## The pressure needed for a set lattice parameter c of TiMnO3 (R3c)

Search over pressure for TiMnO3 (R3c), target lattice parameter c 13.4247 Å within 0.0100 Å, using rigid-ion Morse in LAMMPS. Runs are possible only at 0, 2, 4 and 8 GPa.

First run at 4 GPa: 13.3657 Å. So far the value is too low. It is known that pressure usually shortens the lattice parameters, so the next run uses 0 GPa and gives 13.4845 Å. The last two points, joined by a straight line, give about 2.0 GPa. Closest available is 2 GPa, giving 13.4242 Å. The target of 13.4247 Å is met within tolerance, so the search stops here.